Which of 8 crystals of space group C2 has a longitudinal speed of sound of 3.92 km/s, within 0.20 km/s? We calculate the longitudinal speed of sound for one candidate at a time with PBE in VASP.

Below is the volume per atom for each candidate. These values come from earlier calculations.

\begin{tabular}{lr}
\hline
candidate & volume per atom (Å³) \\
\hline
ScInGe2O7 & 13.171 \\
Si3CO8 & 12.249 \\
Al2B3As5 & 17.406 \\
Cd4P6ICl & 24.058 \\
Si2Te3S & 32.522 \\
Mg2C2S3O3 & 18.550 \\
ZnHg2Te3 & 31.784 \\
ZnHg2Se3 & 27.251 \\
\hline
\end{tabular}

Earlier results for crystals of space group C2 show that those with a larger volume per atom mostly have a lower longitudinal speed of sound. This guides the choice.

1. The search begins with ZnHg2Te3, which gives 2.04 km/s.
2. This falls short. The next candidate, Cd4P6ICl, has a smaller volume per atom of 24.058 Å³. Its result is 4.03 km/s.

This is the one that was looked for. The search stops after two runs.